Target band gap of SiO2 (C2): search over the biaxial strain in the (001) plane

The biaxial strain in the (001) plane is varied until the band gap of SiO2 (C2) lies within 0.01 eV of 7.35 eV. The band gap is obtained with HSE06@PBE in GPAW. The geometries used here come from an earlier relaxation with PBE. Only the settings -1.5, -0.75, 0, +0.75 and +1.5 % are available for calculation.

Starting at +0.75 %, the result is 7.42 eV. The value lies too high. To find which way to go, the next run is at -0.75 %, and it gives 7.52 eV.

A straight line through the last two runs reaches the target at about +1.80 %. The nearest available setting is +1.5 %, which gives 7.36 eV. This is within the tolerance. The search is complete.